### Finding the biaxial strain in the (0001) plane that gives MgCdTe2 (P3m1) a chosen volume per atom

The aim is to find the biaxial strain in the (0001) plane at which MgCdTe2 (P3m1) has a volume per atom of 33.53 Å³, within 0.06 Å³. The runs use PBEsol in VASP 6.6.1. The possible settings are -1.6, -0.8, 0, +0.8 and +1.6 %. Values between them were not calculated.

The first run is made at +1.6 %. The result is 34.45 Å³. The result so far was too high. Since stretching a crystal usually gives it more volume, the next run used +0.8 %. It gave 34.14 Å³.

By a linear estimate, the target lies at about -0.77 %. The run is made at -0.8 %, the nearest possible setting. It yields 33.51 Å³. The search ends at -0.8 %. The value there is 33.51 Å³, which meets the target.